## Search over biaxial strain in the (001) plane for a target band gap of Al6GaSb7 (I-4m2)

Which biaxial strain in the (001) plane gives Al6GaSb7 (I-4m2) a band gap of 0.764 eV, within 0.009 eV? Runs with PBEsol in VASP settle it. The available settings are -0.5, 0, +0.5 and +1 %, and no others.

At 0 %, the first result is 0.910 eV. Too high. With a single point the direction is unknown, so we try +0.5 %, which gives 0.837 eV. The linear estimate from the last two runs is about +1.00 %, so the next run is at +1 %, the closest available setting: 0.766 eV. That meets the target 0.764 eV within the tolerance. Search complete after three runs.